## Selecting from crystals of three elements by formation energy

We look for a crystal among 13 crystals of three elements whose formation energy is −1.6936 eV/atom, to within 0.1000 eV/atom. Each candidate is calculated in turn with r2SCAN+D3(BJ)-ATM, using the unnamed code.

For each candidate, the volume per atom is already known from previous calculations. The values are:

| candidate | volume per atom (Å³) |
|---|---|
| MgTi2O5 (Cmcm) | 11.27 |
| La4Se3S (Pm-3m) | 27.42 |
| SiGeO4 (Cmmm) | 8.49 |
| Ga4Se3S (Cm) | 23.98 |
| MgGeBi2 (I-42d) | 33.90 |
| LaLuSe3 (Pnma) | 27.13 |
| CaTiO3 (P4mm) | 11.59 |
| VCu3S4 (P-43m) | 19.03 |
| TeSeO6 (R-3) | 10.35 |
| LaTiO3 (Pnma) | 12.19 |
| In5SbAs4 (Imm2) | 29.41 |
| NbSi2Bi (P6_3mc) | 26.46 |
| ZrHfO4 (Pmmn) | 11.13 |

In earlier results for crystals of three elements, crystals with a larger volume per atom were mostly found to have a higher formation energy. This is taken into account when selecting the next candidate. For NbSi2Bi, the first crystal calculated, the result is 0.6850 eV/atom. This is too high, so a crystal with a smaller volume per atom is next: LaTiO3, whose volume per atom is 12.19 Å³. It gives −3.5581 eV/atom. Following a straight line through the last two results, the target should lie near a volume per atom of 18.46 Å³. The closest remaining candidate, VCu3S4 at 19.03 Å³, gives −0.7545 eV/atom. The search was stopped after three runs. Its rule, together with the values obtained, points to a volume per atom somewhere between 12.19 Å³ and 19.03 Å³, and no untried candidate lies there. The closest result was the one for VCu3S4, which gave −0.7545 eV/atom.